Calculations with LDA in the unnamed code were used to find at which biaxial strain in the (001) plane the mean nearest-neighbour distance of BaSrRu2O6 (Imm2) came to 2.0832 Å, within 0.0008 Å. The available settings were limited to -2, -1, 0, +1 and +2 %, and no runs were made at other values.

Starting at 0 %, the calculation returned 2.0762 Å. It was known that stretching a crystal usually moves its atoms apart. As the value was too low, +2 % was chosen next, and it gave 2.0856 Å. The results at 0 % and +2 % fell on either side of the target, so +1 %, between them, was chosen next. The result was 2.0817 Å. Neither +1 % nor +2 % gave a result within the tolerance, although the two settings were neighbours and their results enclosed the target of 2.0832 Å. Of the two, +1 % was closer, with 2.0817 Å. The target would have been reached at about +1.4 % on a straight line between them.

Each of the runs described above appears in the table below, in the order in which it was made.

| strain (%) | mean nearest-neighbour distance (Å) |
|---|---|
| 0 | 2.0762 |
| 2 | 2.0856 |
| 1 | 2.0817 |